This entry determines, by PET-OMat-S calculations in UPET, the biaxial strain in the (001) plane at which NbGa2Ni9 (P4/mmm) attains a strain normal to the plane of 1.17 % within 0.20 %. For this question I am restricted to runs at -2, -1, +1 and +2 %.

The first run, at +2 %, gives -2.38 %. I next try -1 %, because the current value is too low and a crystal that is stretched in a plane usually gets thinner across it. The run gives 1.16 %. This meets the target of 1.17 % within the tolerance, so no further run is needed.